Among 14 crystals of space group Cm, one is sought whose minimum direct gap equals 3.8 eV to within 0.1 eV. Candidates are calculated in turn with SCAN, using VASP 6.6.1. The crystal structures had previously been relaxed with r2SCAN, and these calculations were made on the relaxed structures.

The following table gives the mean atomic mass of every candidate, which is available beforehand:

| candidate | mean atomic mass (u) |
|---|---|
| CaMgMo2N6 | 34.0 |
| AlIn3As4 | 83.9 |
| Be5HgTe6 | 84.3 |
| ScAlN2 | 25.0 |
| Sc3Al3In2N8 | 34.8 |
| AlIn3P4 | 61.9 |
| Al2GaPN2 | 30.4 |
| Zn5HgTe6 | 107.8 |
| YScAl4N6 | 27.2 |
| TiSn3Se4S4 | 70.7 |
| Al2SiGeO7 | 24.2 |
| AlGa2In3As6 | 80.0 |
| Si3Ge3SnC | 54.1 |
| AlIn3N4 | 53.4 |

Among crystals of space group Cm, a higher mean atomic mass has generally gone together with a smaller minimum direct gap in earlier results, and the search makes use of this.

The first candidate is AlIn3As4, for which the minimum direct gap comes out as 0.4 eV. A lower mean atomic mass is called for, as the last value was too low. For Al2SiGeO7, with a mean atomic mass of 24.2 u, the calculation gives 4.5 eV. A higher mean atomic mass is called for, as the last value was too high. For Sc3Al3In2N8, with a mean atomic mass of 34.8 u, the calculation gives 2.3 eV. On a linear estimate from the two most recent results, the target corresponds to a mean atomic mass near 27.6 u. The closest remaining candidate is YScAl4N6, at 27.2 u. Its result is 2.1 eV. The result for YScAl4N6 moved away from the target, contrary to the rule of thumb. The mean atomic mass is therefore not the only factor, and the search continues. Being too low, this result points to a crystal with a lower mean atomic mass. The choice falls on ScAlN2 (25.0 u), which yields 3.8 eV. Its value lies within the tolerance, and this crystal is accordingly the one that was sought. The search required five runs.